We seek a crystal with an effective electron mass of 0.20 mₑ, within 0.01 mₑ, among 10 crystals that contain tellurium. Each candidate is calculated in turn with PBEsol, using VASP 6.6.1.

The band gap of every candidate is known from earlier calculations. The following table collects these values.

| candidate | band gap (eV) |
|---|---|
| Mg2TeSe (Cm) | 1.988 |
| Mg4Te3Se (Cm) | 1.990 |
| Ba4GeTe4Se (R3m) | 0.726 |
| Mg6TeSO12 (R-3) | 2.834 |
| Pb4Te2SeS (R3m) | 0.687 |
| Zn3Te2S (I-4m2) | 1.017 |
| Zn2TeSe (I-42d) | 1.151 |
| Cd4Te3S (P-43m) | 0.521 |
| MgCd7Te2Se2S4 (Pm) | 0.315 |
| Cd4TeS3 (Pmm2) | 0.373 |

Earlier work on crystals that contain tellurium links the band gap to the effective electron mass. Where the band gap is larger, the effective electron mass is mostly larger as well. This guides the selection.

1. The search starts with Zn2TeSe, which gives 0.09 mₑ.
2. Since the result is too low, a candidate with a larger band gap is chosen. Mg2TeSe has a band gap of 1.988 eV and gives 0.19 mₑ.

This crystal is therefore the one sought, and the search ends.